We screen 11 crystals of three elements for a volume per atom of 9.4 Å³, within 0.8 Å³, calculating one candidate after another with PBE in Quantum ESPRESSO. Each candidate's mean atomic mass is already available, as listed below.

```
candidate  structure  mean atomic mass (u)
NbSi4C5        I-4m2                 26.53
Si3SnO8         C2/m                 27.58
AlMoN2         P-3m1                 37.74
PtIrMo6         Pm-3                120.38
Si2Bi2O       I4/mmm                 98.03
TaAgN2          R-3m                 79.21
Zr3TiN4        Pm-3m                 47.20
BaZrNi10      P6/mmm                 67.96
TaNb2N3         Cmcm                 68.13
Cd3Se2S        I-4m2                 87.87
YIn3N4         Pm-3m                 61.17
```

In crystals of three elements, earlier results link a higher mean atomic mass mostly to a larger volume per atom. This trend guides which candidate comes next.

First, TaAgN2 is calculated: 13.7 Å³.

Since the value exceeds the target, YIn3N4 follows, with a lower mean atomic mass (61.17 u) and a result of 13.6 Å³.

Too high, so we move to a lower mean atomic mass: Zr3TiN4, with 47.20 u, gives 11.6 Å³.

The last two results, joined by a straight line, point to a mean atomic mass of about 31.83 u. The nearest candidate left is Si3SnO8 (27.58 u), which gives 9.1 Å³.

The result meets the target of 9.4 Å³ within tolerance, and the search ends with this crystal after four runs.